## The share of Ge replaced by Si at which Ge3N4 (Fd-3m) reaches a given formation energy

This part of the data set asks at which share of Ge replaced by Si the formation energy of Ge3N4 (Fd-3m) reaches -0.654 eV/atom, within 0.050 eV/atom. The answer comes from calculations with MACE-MPA-0 in MACE. Calculations exist at 0, 33.3, 66.7, 83.3 and 100 %. Settings in between were not run.

Starting at 0 %, the calculation gives 0.018 eV/atom. The search started at one end of the available settings. That first value is too high, so the remaining candidates all lie on one side, and 66.7 % comes next. Its result is -0.625 eV/atom. That lies close enough to the target of -0.654 eV/atom, so no further runs are needed.